At which strain along [111] under uniaxial stress does the density of Li2CuSb (F-43m) reach 5.458 g/cm³, within 0.009 g/cm³? Calculations with PBEsol in VASP are used to find it. Only the settings -2, -1, 0, +1 and +2 % are available for runs.

Run 1, at 0 %: 5.410 g/cm³. Value too low. The correction follows from the fact that stretching a crystal usually lowers its density, so −2 % is run next and gives 5.498 g/cm³.

From the last two runs, a linear estimate gives roughly −1.1 %. The closest setting that can be used is −1 %. It yields 5.453 g/cm³. That meets the target of 5.458 g/cm³. Search complete.